## Search over share of S replaced by Te for a target volume per atom of WMoSe2S2 (Pm)

At which share of S replaced by Te does the volume per atom of WMoSe2S2 (Pm) reach 19.45 Å³, within 0.20 Å³? PBE+D3(BJ) calculations in GPAW answer this. The entries for this crystal cover 0, 25, 50, 75 and 100 % and no other settings.

At 100 %, the starting point, the result is 22.03 Å³. A value above the target at the end of the range leaves only one direction open. The run with 50 % comes next and gives 20.21 Å³. A linear estimate through the last two points gives about 29 %, so the next run is at 25 %. It yields 19.35 Å³. This is within the tolerance of the target, and the search ends after three runs.

Below is a list of all runs, in the order in which they were made.

| share replaced (%) | volume per atom (Å³) |
|---|---|
| 100 | 22.03 |
| 50 | 20.21 |
| 25 | 19.35 |